Runs with PBEsol in VASP 6.6.1 are to find the pressure at which the change in volume per atom of NaNbSO2 (P4/mmm) is -5.978 %, within 0.400 %. Runs are possible only at 5, 10, 15 and 20 GPa.

First run at 5 GPa: -3.313 %. Since the first run already sat at an end of the range and came out too high, the search can only move the other way. 15 GPa gives -8.515 %. The last two points, joined by a straight line, give about 10.1 GPa. Closest available is 10 GPa, giving -6.103 %. The target of -5.978 % is met within tolerance, so the search stops here.